At which biaxial strain in the (0001) plane does Al5GaAs5P (P3m1) attain a density of 4.70 g/cm³ within 0.01 g/cm³? I address this question with PBE in VASP. Only the settings -2.25, -1.5, -0.75 and 0 % could be computed, so the answer has to be chosen from among them.

At 0 %, the first calculation yields 4.58 g/cm³. At this point my result was too low. It is known that stretching a crystal usually lowers its density, so the next setting I chose was -1.5 %, and it yielded 4.67 g/cm³. The last two runs, joined by a straight line, put the target at roughly -2.00 %. At -2.25 %, the nearest available setting, I find 4.70 g/cm³. This matches the target of 4.70 g/cm³ within the tolerance, so I stopped the search after three runs.

The following table collects these runs in the order I made them.

| strain (%) | density (g/cm³) |
|---|---|
| 0 | 4.58 |
| -1.5 | 4.67 |
| -2.25 | 4.70 |